## Target change in volume per atom of LaSc2SbO6 (R32): determination of the pressure

Calculations with PBEsol in VASP determine the pressure at which the change in volume per atom of LaSc2SbO6 (R32) comes to −2.5 %, within 0.3 %. Runs can be performed at 4, 8, 12 and 16 GPa and at no other setting.

At 8 GPa, the first result is −4.6 %. The result falls short of the target, and one run cannot show the way, so a run at 16 GPa follows. It yields −8.2 %. A linear estimate from the last two runs puts the target near 3.3 GPa. The closest setting available is 4 GPa, which gives −2.4 %. The target −2.5 % is met within the tolerance, which ends the search after three runs.